Using PET-OMat-S in UPET, I searched for the biaxial strain in the (111) plane at which ZnCd3O4 (P-43m) has a density of 6.21 g/cm³, to within 0.01 g/cm³. The available runs cover -1, -0.5, 0, +0.5 and +1 % and nothing in between.

The first run, at 0 %, gives 6.15 g/cm³. With the value too low, I used what is known from physics: stretching a crystal usually lowers its density. That pointed me to -0.5 %, and the run gave 6.18 g/cm³. From a straight line through the last two runs I expect the target near -1.00 %, so I go to -1 %, the closest available. The result is 6.21 g/cm³. That is close enough, so no further runs were needed.

All runs described above are listed below in the order I made them.

```
strain (%),density (g/cm³)
0,6.15
-0.5,6.18
-1,6.21
```